Among 12 crystals of space group C2/m that contain nickel, a crystal with a minimum optical phonon frequency of 158 cm⁻¹ is sought, with a tolerance of 4 cm⁻¹. Each candidate is calculated in turn, using EAM in LAMMPS. Earlier calculations provide the mean nearest-neighbour distance of the candidates. The following table summarises them.

```
candidate,mean nearest-neighbour distance (Å)
Fe2Ni5,2.43
NiCu6,2.54
CoNiCu,2.49
Ta4Co7Ni,2.53
Co4NiPt2,2.50
Fe2Ni3,2.43
Fe4Ni,2.41
FeNi4Pd2,2.51
Ni2Au,2.60
Fe7Ni,2.44
Ni4Pd,2.49
Fe2CoNi4Pd,2.55
```

Earlier results for crystals of space group C2/m that contain nickel point to a relation between mean nearest-neighbour distance and minimum optical phonon frequency. A larger mean nearest-neighbour distance mostly comes with a lower minimum optical phonon frequency. The search is guided by this relation.

1. Beginning with NiCu6, the calculated minimum optical phonon frequency is 104 cm⁻¹.
2. A result that is too low calls for a smaller mean nearest-neighbour distance. The candidate CoNiCu has 2.49 Å. It yields 109 cm⁻¹.
3. Being below the target, this calls for a candidate with a smaller mean nearest-neighbour distance. Fe2Ni5, at 2.43 Å, gives 158 cm⁻¹.

The result meets the target of 158 cm⁻¹ within the tolerance. This crystal is the one sought, and the search ends after three runs.